## Finding a wanted minimum direct gap among crystals that contain oxygen

The aim is to find which of 12 crystals that contain oxygen has a minimum direct gap of 6.8 eV, within 0.1 eV. The minimum direct gap is calculated with BLYP in VASP 6.6.1, one candidate at a time. The crystal structures were relaxed beforehand with a different method, PBEsol. The mean atomic mass of each candidate is already known and is listed in the table below.

| candidate | mean atomic mass (u) |
|---|---|
| YNbO4 (P2/c) | 40.97 |
| Ta2O5 (Pmm2) | 63.13 |
| BaSrZr2O6 (R3m) | 50.34 |
| ZrO2 (Pnma) | 41.07 |
| Y3AlO6 (R3) | 38.97 |
| NaBiO3 (R-3) | 55.99 |
| ZrTiO4 (I-4m2) | 33.85 |
| Ta2O5 (Cmmm) | 63.13 |
| LaAgSeO (I4_1md) | 85.44 |
| ZrGeO4 (I4_1/a) | 37.98 |
| LuZr2AlO7 (Imma) | 45.13 |
| SiC3O8 (C2) | 16.01 |

Earlier results for crystals that contain oxygen indicate that the mean atomic mass and the minimum direct gap mostly move in opposite directions. Candidates with a higher mean atomic mass are therefore expected to have a smaller minimum direct gap.

The first candidate is BaSrZr2O6, whose minimum direct gap comes out as 3.5 eV.

The result lies below the target, so the search turns to SiC3O8, whose mean atomic mass of 16.01 u is lower. Its calculated value is 6.8 eV.

This is close enough to the target of 6.8 eV, and the search among the crystals ends here.